## Pressure needed to reach a target lattice parameter a for Co8Si3Ge5 (R3)

Sought here is the pressure that gives Co8Si3Ge5 (R3) a lattice parameter a of 6.3457 Å within 0.0060 Å. The values come from LAK in VASP. At settings other than 0, 3, 6 and 9 GPa, no runs can be done.

A first calculation at 9 GPa returns 6.3303 Å.

The value so far is too low. Since pressure usually shortens the lattice parameters, the next run moves to 6 GPa, which gives 6.3580 Å. No setting meets the tolerance. The neighbouring settings 6 GPa and 9 GPa bracket the target of 6.3457 Å, but neither result lies close enough. Closest is 6 GPa, at 6.3580 Å. A straight line between the two results reaches the target at about 7.3 GPa.